Finding the biaxial strain in its plane at which SnPbO2 (single layer) reaches a chosen band gap

For SnPbO2 (single layer), the task is to find the biaxial strain in its plane at which the band gap comes to 2.35 eV, give or take 0.02 eV. The runs were done with PBE in VASP 6.6.1. Since the calculations can only be done at 0, +0.8, +1.6 and +3.2 %, the question really comes down to which of these settings gets closest.

At 0 %, the starting point, the result is 2.44 eV. Starting at an extreme setting has a useful consequence here: the value was too high, so every remaining candidate lies on the same side. The next run used +0.8 % and returned 2.36 eV. This result is within the tolerance, which ends the search.